For InP (zinc blende), which shear strain between [110] and [001] gives a minimum direct gap of 0.43 eV within 0.01 eV? Calculations with PBEsol in the unnamed code answer this. The calculations cover 0, +1.2, +2.4 and +3.6 %. No other settings are available.

The first run is at 0 %. It gives 0.57 eV. Too high on the first run, which used an end setting. The remaining settings all lie on one side. Next: +1.2 %. Result: 0.53 eV. A straight line through the last two runs reaches the target at about +4.2 %. The nearest available setting is +3.6 %. It gives 0.44 eV. That meets the target of 0.43 eV within the tolerance. No further runs are needed.